**The band gap of CdAs2O6 (P-31m) and the pressure that delivers it**

At what pressure does the band gap of CdAs2O6 (P-31m) reach 3.853 eV, to within 0.010 eV? Calculations with HSE06 in VASP 6.6.1 answer the question. The structures used here come from an earlier relaxation with PBEsol, a different method from the one used for the values. Any answer has to come from a short list, since runs are available at 0, 1.5, 3 and 6 GPa and nowhere in between.

A first calculation at 0 GPa comes out at 3.801 eV. The search began at an extreme setting, and the result came out too low. That leaves settings on one side only. Trying 3 GPa next gives 3.912 eV. Drawing a straight line through the two most recent results puts the target near 1.4 GPa. We run at 1.5 GPa, the closest setting on offer, and get 3.858 eV. That lies within the tolerance, and no further runs are needed.